# A search through crystals that contain mercury for a wanted Debye temperature

The question in this part is which of 15 crystals that contain mercury has a Debye temperature of 190 K, within 4 K, where the Debye temperature is calculated for one candidate at a time with r2SCAN in the unnamed plane-wave code. The following table gives the mean atomic mass of each candidate, which was known before the search.

| candidate | mean atomic mass (u) |
|---|---|
| MgHgTeSe (P3m1) | 107.87 |
| Hg4Se3S (Cm) | 133.92 |
| ZnHg3Se4 (Cm) | 122.88 |
| CdHgTeS (P-4m2) | 118.16 |
| Li4MgHg3 (Im-3m) | 81.73 |
| Hg3SeS2 (Imm2) | 124.14 |
| CdHg2S3 (P3m1) | 101.63 |
| MgCdHgSe3 (P3m1) | 95.70 |
| Hg3TeSeS (P3m1) | 140.07 |
| MgHg4S5 (I-4m2) | 98.70 |
| HgSe (zinc blende) | 139.78 |
| HgZnTe2 (P6_3mc) | 130.29 |
| Hg2TeS (P-4m2) | 140.21 |
| MgIn4HgS8 (F-43m) | 67.19 |
| CaMg2Hg3O6 (C2/m) | 65.54 |

Earlier results for crystals that contain mercury show that those with a higher mean atomic mass mostly have a lower Debye temperature, and this trend was used to guide the choice of candidates.

1. The search begins with MgHg4S5, for which the calculation gives 178 K.
2. The value is below the target, so the search moves to a candidate with a lower mean atomic mass. This is MgCdHgSe3, whose mean atomic mass is 95.70 u, and it gives 181 K.
3. The result is too low, which points to a lower mean atomic mass. The next candidate is therefore Li4MgHg3, with a mean atomic mass of 81.73 u, and it gives 191 K.

This is close enough to the target of 190 K, so this crystal is the one that was sought, found after three runs.